This section determines the biaxial strain in the (0001) plane required for Ru2B3 (P6_3/mmc) to reach a maximum zone-centre phonon frequency without LO shift of 725.58 cm⁻¹ within 0.80 cm⁻¹. All runs were performed in the unnamed code at the PBEsol level. Calculations are available only at -1, -0.5, 0, +0.5 and +1 %.

Starting at 0 % gave 727.99 cm⁻¹. As the result lies above the target and the trend is not yet known, a second point was calculated at −0.5 %, with the result 732.18 cm⁻¹. From a straight line through the last two points, the target is expected at approximately +0.29 %, so the nearest available setting, +0.5 %, was used next, giving 724.00 cm⁻¹. It was found that 725.58 cm⁻¹ falls between the results for 0 % and +0.5 %, which are neighbouring settings, while neither result is within the tolerance. The search was therefore ended without a match. +0.5 % is the closest, at 724.00 cm⁻¹. A linear estimate places the target at about +0.30 %.

The following table collects every run described in this section, ordered as they were made.

| strain (%) | max. phonon at Γ, no LO shift (cm⁻¹) |
|---|---|
| 0 | 727.99 |
| −0.5 | 732.18 |
| 0.5 | 724.00 |